**Searching films with (100) faces that contain sulfur for a given electron affinity**

We look among 11 films with (100) faces that contain sulfur for one whose electron affinity is 3.95 eV, to within 0.05 eV. Each candidate is calculated separately with r2SCAN in VASP.

Known band gaps of the candidates, from earlier calculations:

| candidate | crystal structure | film | band gap (eV) |
|---|---|---|---|
| Ag3PS4(100) | Pmn2_1 | 11.3 Å | 2.17 |
| BaLi2GeS4(100) | I-42m | 6.7 Å | 3.14 |
| BaTeS2(100) | P-42_1m | 14.4 Å | 1.48 |
| Cd3SeS2(100) | Imm2 | 6.3 Å | 2.06 |
| MgCdHg3S5(100) | Imm2 | 8.3 Å | 1.44 |
| ZrS2(100) | Pca2_1 | 9.6 Å | 1.50 |
| BPS4(100) | I-4 | 13.2 Å | 2.42 |
| Li2SO4(100) | P2_1/c | 8.1 Å | 6.72 |
| Zn5SeS4(100) | Imm2 | 5.7 Å | 2.77 |
| NaLuSeS(100) | I4_1md | 11.2 Å | 2.64 |
| RbKS3(100) | Cmc2_1 | 7.4 Å | 2.00 |

For films with (100) faces that contain sulfur, earlier results point one way: a larger band gap mostly comes with a smaller electron affinity. The choice of candidate follows this.

Starting with ZrS2(100), we get an electron affinity of 2.96 eV. Since that is too low, we pick a crystal with a smaller band gap, namely MgCdHg3S5(100) at 1.44 eV. It gives 4.55 eV. Too high. So next a crystal with a larger band gap: BaTeS2(100), whose band gap is 1.48 eV. It gives 3.99 eV. That fits, so the search stops with this crystal after three runs.